Search among 11 crystals of space group P3m1 for an elastic constant C12 of 238.8 GPa, tolerance 5.0 GPa. Method: SevenNet-0 in SevenNet, one candidate per run.

From earlier calculations, the volume per atom of every candidate is known. It is listed below.

| candidate | volume per atom (Å³) |
|---|---|
| InBP2 | 17.53 |
| RbTlSnF6 | 18.29 |
| NiAg2Pt | 15.57 |
| Y3AlIn2N6 | 16.49 |
| LaLuO3 | 14.76 |
| Si5Ge2SnC4 | 14.35 |
| InCoCu | 14.94 |
| Zn2SeS | 21.92 |
| HfTa2CN2 | 11.31 |
| NiCu2Pt | 12.82 |
| Ti2Cu3Ag | 14.84 |

Earlier results on crystals of space group P3m1 are used here. In that group, the elastic constant C12 is mostly lower where the volume per atom is larger.

1. Run 1 is RbTlSnF6. The elastic constant C12 comes out at 20.4 GPa.
2. Too low. We choose NiCu2Pt, with a smaller volume per atom of 12.82 Å³. It gives 157.4 GPa.
3. The value falls short. A crystal with a smaller volume per atom should help. HfTa2CN2, at 11.31 Å³, gives 240.4 GPa.

That matches the target of 238.8 GPa. This is the crystal sought.